## Looking through crystals that contain titanium for the volume per atom we are after

Here is the question. Which of these 9 crystals that contain titanium has a volume per atom of 14.561 Å³, within 0.100 Å³? We calculate the volume per atom one candidate at a time, with r2SCAN in GPAW 26.7.0. The mean atomic mass is available for all candidates. Here are the values:

| candidate | mean atomic mass (u) |
|---|---|
| BaTiAl2O6 (P4/mmm) | 33.52 |
| TiVSi4 (F222) | 35.19 |
| TiNbSi4 (Pmma) | 42.19 |
| Sr2TiSnO6 (P4/mmm) | 43.78 |
| TiGe2SnO6 (Fm-3m) | 40.78 |
| BaTiSO2 (P4/mmm) | 49.85 |
| TiCu2Mo (P4mm) | 67.73 |
| CaTiO3 (Amm2) | 27.19 |
| Ti2WSi3Ge3 (C2) | 64.64 |

We can lean on earlier results for crystals that contain titanium. In those, the volume per atom is mostly larger where the mean atomic mass is higher. So we pick candidates with that in mind.

First up is Sr2TiSnO6, which gives 12.674 Å³. Below target. We go to Ti2WSi3Ge3, with its higher mean atomic mass of 64.64 u, and get 14.589 Å³. That result falls inside the tolerance. The search ends here with this crystal, after two runs.